## Searching crystals that contain fluorine for a chosen minimum direct gap

We ask which of 9 crystals that contain fluorine has a minimum direct gap of 2.538 eV, within 0.300 eV. The minimum direct gap is calculated with TPSS in Quantum ESPRESSO, one candidate at a time. All calculations start from crystal structures that were first relaxed with r2SCAN. The known mean atomic mass of each candidate is shown below.

| candidate | mean atomic mass (u) |
|---|---|
| Cs2SiF6 (Fm-3m) | 45.3 |
| Sr4Cl5F3 (P-43m) | 48.7 |
| BeF2 (fluorite) | 15.7 |
| NaBF4 (Cmcm) | 18.3 |
| LiF (zinc blende) | 13.0 |
| NaAgF2 (P3m1) | 42.2 |
| LiF (wurtzite) | 13.0 |
| LiF (CsCl type) | 13.0 |
| NaZnCO3F (P-6m2) | 23.9 |

Among crystals that contain fluorine, a higher mean atomic mass has mostly gone together with a smaller minimum direct gap in earlier results, and the search makes use of this.

We begin with NaAgF2, for which the calculation gives 1.093 eV.

Since the value is too low, we move to a crystal with a lower mean atomic mass, namely NaZnCO3F at 23.9 u. Its result is 2.520 eV.

Since this result falls within the tolerance, this is the crystal that was sought, found after two runs.